At which pressure does the change in volume per atom of Ba2ZrTiO6 (Pmm2) reach -2.1 %, within 0.3 %? We answer this with MACE-MPA-0 calculations in MACE. Runs can be carried out at 3, 6, 9 and 12 GPa but not in between or beyond these settings.

A first calculation at 6 GPa yields -4.1 %. The value is below the target. One run alone cannot tell us the direction, so we try 3 GPa next and obtain -2.2 %. With the result inside the tolerance around the target of -2.1 %, the search is complete.